The question addressed was at what share of P replaced by As the mean nearest-neighbour distance of Ga2InP3 (Cm) would be 2.4166 Å, with a tolerance of 0.0050 Å. It was answered by a series of PBEsol calculations in VASP. No settings other than 0, 16.7, 50, 83.3 and 100 % could be used for the runs.

Starting at 0 %, the calculation gave a value of 2.3810 Å. Since the first run already lay at an end of the range and fell below the target, the remaining choices lay on a single side. The search moved to 50 %, where the result was 2.4172 Å. This met the target of 2.4166 Å within the tolerance, and no further runs were made.